## Matching of a target ionisation energy within a set of films with (110) faces

Calculations with LDA in GPAW are used to find, among 11 films with (110) faces, a crystal whose ionisation energy equals 6.15 eV to within 0.10 eV. Only one candidate is calculated at a time. Structural relaxation was carried out with PBEsol before the calculations reported here.

The band gap of each candidate, known from earlier calculations, is listed in the following table.

```
candidate,crystal structure,film,band gap (eV)
Li3Ag2I5(110),–,"10 Å, Ag at the surface",1.6
Cd2SeS(110),P4/mmm,5.5 Å,0.5
Hg5Te3Se2(110),–,"12 Å, Se at the surface",0.2
ZrSiO4(110),–,"9 Å, O at the surface",4.2
GeSe2(110),Pa-3,9.6 Å,0.5
Ga2BiSb(110),–,"9 Å, Sb at the surface",0.2
In5Sb2As3(110),–,"11 Å, Sb at the surface",0.3
LiInSe2(110),I-42d,8.4 Å,1.7
SnO2(110),rutile,6.7 Å,1.1
ZnBeO2(110),I-42d,6.0 Å,2.7
GaAlAs2(110),Pmn2_1,3.6 Å,0.3
```

Among films with (110) faces, earlier results indicate that the ionisation energy is mostly higher where the band gap is larger. This trend was used in selecting candidates.

Starting with Hg5Te3Se2(110), a value of 5.28 eV is obtained. This result is too low, so a crystal with a larger band gap is taken next: Li3Ag2I5(110), with a band gap of 1.6 eV. It gives 6.11 eV. This is within the tolerance of the target, 6.15 eV, and this crystal is therefore identified as the one sought. The search ended after two runs.